**Which of the crystals of four elements has the wanted transverse speed of sound**

This search goes through 12 crystals of four elements to find a transverse speed of sound of 2.7 km/s, within 0.1 km/s. We calculate the transverse speed of sound with MACE-MPA-0 in MACE for one crystal at a time. The following table collects the mean nearest-neighbour distance of the candidates, as earlier calculations give it.

| candidate | structure | mean nearest-neighbour distance (Å) |
|---|---|---|
| La2LuAlO6 | Pm | 2.04 |
| Ca2CrMoO8 | I-4m2 | 1.84 |
| ZrHfNbN3 | P2_1/m | 2.22 |
| Hf2SiGeO8 | Pmmm | 1.93 |
| BaSrBi4O12 | P2/m | 2.21 |
| PdPt3BiSb7 | R3 | 2.72 |
| K2Na2HCl3 | I4/mmm | 2.80 |
| GaB3Sb3P | R3m | 2.17 |
| Na2CdSiO4 | C222_1 | 1.89 |
| BaSrBiSb5 | P4/mmm | 3.49 |
| Zr3Ti3WN7 | Cm | 2.14 |
| Fe2CoNi2Pt3 | Pmmm | 2.61 |

The choice follows a trend from earlier results for crystals of four elements: those with a larger mean nearest-neighbour distance mostly have a lower transverse speed of sound.

1. The search starts with Na2CdSiO4, whose transverse speed of sound comes out as 2.5 km/s.
2. This is too low, so the next candidate has a smaller mean nearest-neighbour distance: Ca2CrMoO8, with 1.84 Å. It gives 2.7 km/s.

That matches the target of 2.7 km/s, and the search stops after two runs.